Matching a required formation energy within a set of crystals of space group Pmm2

The task: among 12 crystals of space group Pmm2, find one with a formation energy of 0.193 eV/atom, give or take 0.020 eV/atom. Each candidate is calculated separately with PBEsol, using VASP.

For every candidate the mean atomic mass is already known. Here it is:

```
candidate      mean atomic mass (u)
Ir8SiGe3                     148.64
Co3Ni2Ru3                     74.67
Ni2Pt2WMo3                   122.40
Al3Ir                         68.29
Zr5Nb                         91.50
Cu3Sn2Bi3                    131.87
CaTi2PbO6                     43.90
B3AsP2                        28.22
CoNi2PdSi2Ge2                 60.52
Co2NiCuPt2                   105.04
MnFe2Pd4Pt5                  130.64
Cu3Ag3SnSb                    94.34
```

Earlier results for crystals of space group Pmm2 show that those with a higher mean atomic mass mostly have a higher formation energy. We use this to guide the choice. We start with CoNi2PdSi2Ge2, which gives -0.400 eV/atom. Being below the target, the result points to a higher mean atomic mass. For Cu3Ag3SnSb (mean atomic mass 94.34 u), the calculation gave 0.066 eV/atom. Drawing a straight line through the last two points, we expect the target near a mean atomic mass of 103.56 u. The closest candidate left is Co2NiCuPt2, at 105.04 u. Its result is -0.047 eV/atom. This time the rule of thumb failed: Co2NiCuPt2 took us further from the target. The mean atomic mass alone does not decide the outcome. Being below the target, the result points to a higher mean atomic mass. For Ni2Pt2WMo3 (mean atomic mass 122.40 u), the calculation gave -0.169 eV/atom. The result for Ni2Pt2WMo3 moved away from the target, against the rule of thumb. So the mean atomic mass is not all that counts here. Since the result is too low, Cu3Sn2Bi3 comes next. Its mean atomic mass of 131.87 u is higher. The calculation gives 0.181 eV/atom. The result is close enough, so the search can stop here with this crystal.